**The biaxial strain in the (001) plane at which CaLiSb (P4/nmm) attains a chosen volume per atom**

Here the question is at which biaxial strain in the (001) plane the volume per atom of CaLiSb (P4/nmm) comes to 23.687 Å³ (within 0.040 Å³). Calculations with PET-OMat-S+D3(BJ) in UPET provide the answer. Runs are available at 0, +1, +2 and +3 % and at no other settings.

Our first calculation was done at +2 %. It yields 24.185 Å³.

The value so far is too high. Since stretching a crystal usually gives it more volume, the next run moved to 0 %, which gave 23.703 Å³.

That result lies within the tolerance, and no further runs were needed. The search took two runs in total.